This work finds, by MACE-MPA-0 calculations with MACE 0.3.16, the strain along [001] under uniaxial stress for which the volume per atom of Ba3ZrTi2O9 (Pmm2) equals 14.10 Å³ to within 0.01 Å³. Within this study, simulations are restricted to -1, 0, +1 and +2 %.

The first run, at 0 %, gives 14.18 Å³.

Because stretching a crystal usually gives it more volume, a result that is too high points to -1 % as the next setting. This run gives 14.10 Å³. After two runs, -1 % is found to give 14.10 Å³, which meets the target of 14.10 Å³.